Finding the share of Zn replaced by Cd that gives MgZn3O4 (Cmc2_1) a chosen lattice parameter b

In this part I wanted to find out at which share of Zn replaced by Cd the lattice parameter b of MgZn3O4 (Cmc2_1) reaches 11.2231 Å, within 0.0500 Å. To answer this I ran calculations with PBEsol in Quantum ESPRESSO 7.5. Runs were possible only at 0, 16.7, 66.7, 83.3 and 100 %, so I had to choose from these values.

I began with a run at 66.7 %, which gave 11.9749 Å. The first result was too high. To see which direction would bring it down, I also calculated at 0 % and got 11.2207 Å. The result is within the tolerance, which ended the search after two runs.